This section determines, by PET-OMat-S+D3(BJ) calculations in UPET 0.3.1, the strain along [0001] under uniaxial stress that brings the uniaxial stress of Si3N4 (P31c) to 9.3 GPa with a tolerance of 0.9 GPa. The set of permitted settings is limited to -2.4, -1.2, +1.2 and +2.4 %, and any run must use one of these.

At +1.2 %, the starting point, the result is 4.6 GPa. It is known that more stretching needs more tensile stress. With the present value too low, the search therefore moves to +2.4 %, which returns 9.1 GPa. The result is within tolerance, which concludes the search.